Which of 8 crystals that contain chlorine has an elastic constant C12 of 38 GPa, within 2 GPa? We calculate the elastic constant C12 for one candidate at a time, using PET-OMAD-S in UPET.

We already have the formation energy for each candidate from earlier calculations. Here they are.

| candidate | structure | formation energy (eV/atom) |
|---|---|---|
| Mg2CdPI2Cl | P4/mmm | -0.753 |
| Ca6As2Br3Cl3 | P-4m2 | -1.964 |
| Mg2BrCl3 | P-6m2 | -1.627 |
| Ca2AsCl | R-3m | -1.690 |
| Hg2Ge2N3Cl3 | R3 | -0.003 |
| Cd4CCl4 | I4/mmm | -0.315 |
| Ag4BN2Cl | P4/mmm | 0.192 |
| Sn2SbCl | P-6m2 | -0.303 |

Among crystals that contain chlorine, a higher formation energy mostly goes with a higher elastic constant C12. This is known from earlier results. It guided my choice. The first candidate is Ca6As2Br3Cl3. Its elastic constant C12 comes out as 12 GPa. This is too low. So we pick a crystal with a higher formation energy: Mg2BrCl3, with -1.627 eV/atom. It gives 37 GPa. This is within the tolerance. So this crystal is the one, found after two runs.